Among 9 crystals of space group R3 that contain oxygen, which one has a Young's modulus of 206.84 GPa (within 6.00 GPa)? We compute candidates singly with PBEsol in the unnamed plane-wave code.

The table below lists the volume per atom for each candidate, taken from earlier calculations.

```
candidate	volume per atom (Å³)
LuY3O6	14.1
YAlIn2O6	11.8
MgHfAl2O6	9.7
BaScAlB2O7	16.0
Lu2MgHfO6	12.3
ScFeBi2O6	12.9
ScAl2GaO6	9.6
Mg2HfTiO6	10.8
Cd2GeSnO6	11.4
```

To choose candidates, we use a trend from earlier results: among crystals of space group R3 that contain oxygen, a larger volume per atom mostly comes with a lower Young's modulus. The search begins with ScFeBi2O6 and obtains 114.26 GPa. Too low, so we turn to a smaller volume per atom and pick MgHfAl2O6 (9.7 Å³). The result is 259.87 GPa. A straight line through the last two results places the target at a volume per atom of about 10.9 Å³. Among the remaining candidates, Mg2HfTiO6 comes nearest, with 10.8 Å³, and gives 208.86 GPa. With this the target 206.84 GPa is reached, and this crystal is our answer. The search uses three runs.